## Matching a wanted maximum zone-centre phonon frequency without LO shift across crystals that contain indium

Which of 10 crystals that contain indium has a maximum zone-centre phonon frequency without LO shift of 147.6 cm⁻¹, within 20.0 cm⁻¹? We calculate the maximum zone-centre phonon frequency without LO shift for one candidate at a time, with vdW-DF-cx in SIESTA 5.4.2. The mean atomic mass needs no new calculation. The table shows it for each candidate.

| candidate | structure | mean atomic mass (u) |
|---|---|---|
| InS | C2/m | 73 |
| InAgO2 | R-3m | 64 |
| InCuAgRh | Pmmm | 97 |
| Ti3InN | Pm-3m | 54 |
| GaInBi2 | R-3m | 151 |
| In2SbAs | P-4m2 | 107 |
| GaIn2Sb3 | Imm2 | 111 |
| GaInS2 | P6_3mc | 62 |
| HfIn | CsCl type | 147 |
| LuInCu2 | Heusler | 104 |

The choice follows a trend from earlier results for crystals that contain indium: a higher mean atomic mass mostly comes with a lower maximum zone-centre phonon frequency without LO shift.

First we calculate Ti3InN. We get 592.5 cm⁻¹.

The result lies above the target. The next candidate needs a higher mean atomic mass. We take GaInBi2 (151 u) and get 114.8 cm⁻¹.

The last two results give a linear estimate: a mean atomic mass of about 144 u. We take HfIn, at 147 u, as the nearest remaining candidate. It gives 149.6 cm⁻¹.

The answer is HfIn. It gives 149.6 cm⁻¹, after three runs in total.